## Adjusting pressure to set the density of MgZn3Cd2O6 (Cm)

Target: a density of 6.05 g/cm³ (tolerance 0.03 g/cm³) for MgZn3Cd2O6 (Cm), adjusted through the pressure. Method: r2SCAN, VASP. Calculations are available only at 0, 5, 10 and 15 GPa.

At 0 GPa, the first calculation yields 5.66 g/cm³. The value obtained so far is too low, and pressure raises the density. The search therefore moved to 10 GPa, where the result is 6.05 g/cm³. This value lies within the tolerance of the target, and the search stops here.